The aim was to find which of 13 crystals of space group Fm-3m that contain oxygen had a longitudinal speed of sound of 8.009 km/s, within 0.090 km/s. The longitudinal speed of sound was calculated with PBEsol in VASP for one candidate at a time. The candidates are listed below together with their mean atomic mass, which was known in advance.

```
candidate  mean atomic mass (u)
Cs2TaNbO6                  63.6
Ba2TiSiO6                  44.7
K2TaNbO6                   44.8
Ca6SiGeO2                  37.3
Sr6HfO8                    55.5
KLiTa2O6                   50.4
SrTi2PbO6                  48.7
Sr2SiGeO6                  37.2
Ba2CdWO6                   66.7
Na2TaNbO6                  41.6
Rb2TaNbO6                  54.1
Ba2FeWO6                   61.0
SrHf2CdO6                  65.3
```

Earlier results for crystals of space group Fm-3m that contain oxygen showed that those with a higher mean atomic mass mostly had a lower longitudinal speed of sound, and this guided the choice of candidates.

1. Starting with SrHf2CdO6, the calculation gave 6.094 km/s.
2. As the value fell short of the target, the next candidate was K2TaNbO6, whose mean atomic mass was lower at 44.8 u. The result was 7.858 km/s.
3. A straight line through the last two results put the target at a mean atomic mass of about 43.0 u. Of the candidates left, Na2TaNbO6 came nearest, at 41.6 u, and it gave 7.890 km/s.
4. Being too low, the result led to the choice of Ca6SiGeO2, a crystal with a lower mean atomic mass of 37.3 u, which yielded 6.682 km/s.
5. Against the expected tendency, Ca6SiGeO2 gave a value further from the target, so the mean atomic mass could not account for everything. Being too low, the result led to the choice of Sr2SiGeO6, a crystal with a lower mean atomic mass of 37.2 u, which yielded 8.072 km/s.

This crystal satisfied the requirement of 8.009 km/s, and the search closed after five runs.